Setting share of P replaced by As to reach a given lattice parameter c in GaIn2P3 (Imm2)

Task: find the share of P replaced by As at which the lattice parameter c of GaIn2P3 (Imm2) reaches 4.1619 Å, within 0.0070 Å. Calculations with LDA in CP2K. Runs are available only at 0, 16.7, 50, 83.3 and 100 %.

The first calculation, at 16.7 %, gives 4.0446 Å. Below target, direction unknown from one point. Second run at 50 % gives 4.0807 Å. The last step helped but did not reach the target, so 83.3 % is next. It gives 4.1334 Å. Right direction, not far enough. Next at 100 %: 4.1639 Å. This is within the tolerance around the target of 4.1619 Å, so the search ends here after four runs. Exactly 4.1619 Å would lie near 98.9 %, interpolating between the runs.